We search 8 crystals that contain sodium for a formation energy of -0.891 eV/atom, allowing a deviation of 0.070 eV/atom. The calculations, one candidate at a time, use PBEsol in Quantum ESPRESSO.

Earlier calculations already give the volume per atom for each candidate, as listed in the following table.

| candidate | structure | volume per atom (Å³) |
|---|---|---|
| NaTaO3 | P4/mbm | 11.920 |
| Na3AgO2 | R-3m | 19.654 |
| NaPF6 | Fm-3m | 15.245 |
| Na3VO4 | I-42m | 14.920 |
| NaNbO3 | R-3 | 12.858 |
| NaAuCl4 | P2_1/c | 25.324 |
| NaHS | P2_1/m | 16.638 |
| NaF | rock salt | 12.530 |

Earlier results for crystals that contain sodium show that those with a larger volume per atom mostly have a higher formation energy, and we use this to guide the choice of candidates.

As a first candidate we take NaPF6, which gives -2.773 eV/atom. Since we are below the target, the next candidate should have a larger volume per atom. We choose NaAuCl4, whose volume per atom is 25.324 Å³, and get -0.873 eV/atom. That makes this crystal the one sought, and no further candidates need to be checked.